This section determines the pressure at which Cd2SnTeSe2 (P3m1) has a volume per atom of 23.60 Å³, within 0.09 Å³, using LDA in SIESTA. Calculations can only be run at 0, 1.5, 3, 4.5 and 6 GPa.

The search begins at 0 GPa, which gives 24.59 Å³. So far the value is too high. Since pressure lowers the volume per atom, the next setting lies on the side that corrects this, and 1.5 GPa gives 24.08 Å³.

The last two runs, joined by a straight line, point to about 2.9 GPa. Taking the nearest setting, 3 GPa, gives 23.62 Å³. With this, the search is complete after three runs.